Setting biaxial strain in the (0001) plane for a target mean nearest-neighbour distance in TiB2 (P6/mmm)

This entry seeks the biaxial strain in the (0001) plane at which TiB2 (P6/mmm) has a mean nearest-neighbour distance of 1.962 Å. A deviation of 0.003 Å is accepted. The runs use r2SCAN in the unnamed code. Runs are available only at the following settings: -1, 0, +1 and +2 %.

The search starts at −1 %. The value there is 1.942 Å. The value so far is too low. It is known that stretching a crystal usually moves its atoms apart. The next setting is chosen on the side this points to. That setting is +1 %. It gives 1.971 Å. The last two runs define a straight line. It meets the target at about +0.4 %. At 0 %, the nearest setting, the value is 1.956 Å. Between 0 % and +1 % there is no further setting. Their results enclose the target of 1.962 Å. Each misses the tolerance. The best available result is 1.956 Å, from 0 %. Interpolating linearly gives about +0.4 % for the target.